# Search among crystals that contain magnesium for a target formation energy

This search looked among 15 crystals that contain magnesium for one with a formation energy of -0.88 eV/atom, within 0.05 eV/atom, calculating one candidate after another with PBEsol in GPAW 26.7.0. Each candidate's mean nearest-neighbour distance, known from previous calculations, is shown in the table below.

```
candidate              mean nearest-neighbour distance (Å)
Mg3Bi2 (P-3m1)                                        2.96
MgZnSe2 (R-3m)                                        2.66
BaMgGe (half-Heusler)                                 3.14
MgCuBi (half-Heusler)                                 2.74
MgGeAs2 (I-42d)                                       2.48
NaLaMg4P4 (P2/m)                                      2.64
CsMgSb (P4/nmm)                                       3.21
Mg3HgSe2S2 (Cmm2)                                     2.50
K2MgC2O6 (R-3m)                                       1.63
MgSiN2 (P3m1)                                         1.79
MgTiS3 (R-3)                                          2.40
Mg4Te2SeS (Pmm2)                                      2.58
MgCdSeS (Pmm2)                                        2.50
MgSnN2 (R3m)                                          2.04
SrMgO4 (I422)                                         1.80
```

Previous results for crystals that contain magnesium indicated that the formation energy mostly rose with the mean nearest-neighbour distance, those with a larger mean nearest-neighbour distance having a higher formation energy. The search followed this. The first candidate was Mg4Te2SeS, with a formation energy of -1.04 eV/atom. This was too low, so a crystal with a larger mean nearest-neighbour distance came next: MgCuBi, whose mean nearest-neighbour distance was 2.74 Å. It gave -0.15 eV/atom. Drawing a straight line through the last two results gave a mean nearest-neighbour distance of about 2.61 Å. NaLaMg4P4, at 2.64 Å, was closest among those left and gave -0.85 eV/atom. The crystal sought had been found, after three runs.